We want the thickness of a film with (010) faces at which the surface energy of BaGa2As2 (P2_1/c) reaches 0.737 J/m², within 0.004 J/m². PBEsol calculations in VASP 6.6.1 answer this. We restrict the search to the settings we can compute, which are 4.9, 9.9, 14.8 and 19.7 Å.

Run one uses 9.9 Å and yields 0.811 J/m². The result lies too high. A single run cannot show the trend. We test 4.9 Å and get 0.735 J/m². The result is within the tolerance, so no further run is needed.